KLiSe (P4/nmm): finding the share of Se replaced by S that gives the wanted longitudinal speed of sound

For KLiSe (P4/nmm), which share of Se replaced by S gives a longitudinal speed of sound of 4.1 km/s? A result within 0.1 km/s counts. We find out with PBEsol in VASP 6.6.1. Only a fixed set of settings can be run: 0, 25, 50, 75 and 100 %.

Our first setting is 50 %. It gives 4.5 km/s.

Too high. We do not yet know which way the setting should move. A second run at 100 % gives 5.2 km/s.

A straight line through the last two points meets the target at roughly 21 %. So we try 25 % next. The result is 4.3 km/s.

From the last two runs, a linear estimate puts the target at about 8 %. We take 0 %, the closest available. It gives 4.1 km/s.

That is within the tolerance, so the search stops here.